Finding the share of Zr replaced by Al that gives ZrHf (WC type) a chosen density

The share of Zr replaced by Al is varied until the density of ZrHf (WC type) comes to 10.18 g/cm³, within 0.06 g/cm³. The runs use PBEsol in VASP 6.6.1. Only 0, 25, 50, 75 and 100 % are possible as settings for the runs.

A first run at 25 % gives 9.98 g/cm³. The value lies below the target. Since the direction is not yet known, a second run follows at 75 %. It gives 9.45 g/cm³. A straight line through the last two points crosses the target at about 6 %. Of the available settings, 0 % is nearest. It gives 10.18 g/cm³. This is within the tolerance, and the search ends after three runs.

Below is a summary of all the runs, kept in the order in which they were done.

| share replaced (%) | density (g/cm³) |
|---|---|
| 25 | 9.98 |
| 75 | 9.45 |
| 0 | 10.18 |